Calculations with MACE-MPA-0 in MACE were used to determine at which biaxial strain in the (001) plane the volume per atom of Ti3PtSi4 (Pm) comes to 14.596 Å³, within 0.008 Å³. Runs are available at -1.6, -0.8, 0, +0.8 and +1.6 % and at no other settings, which means the setting in question can only be one of these.

The initial run is made at +0.8 % and gives 14.671 Å³. It is known that stretching a crystal usually gives it more volume. With the current value too high, this pointed the search toward 0 %, and the run there gave 14.626 Å³. A linear estimate from the last two results places the target near −0.53 %. The closest setting available is −0.8 %, where the value is 14.593 Å³. This lies within the tolerance, so the search ends here after three runs.